The question was at which strain along [001] under uniaxial stress the mean nearest-neighbour distance of Na2SrGeS4 (I-42m) came to 2.4602 Å, within 0.0006 Å. This was answered by MACE-MPA-0 calculations in MACE 0.3.16. The runs were limited to -3, -1.5, 0, +1.5 and +3 %. No other settings were possible.

The first run, at 0 %, gave 2.4662 Å.

Since the value was too high and stretching a crystal usually moves its atoms apart, the setting was moved to −3 %. That run gave 2.4605 Å. That met the target within the tolerance. The search was closed after two runs.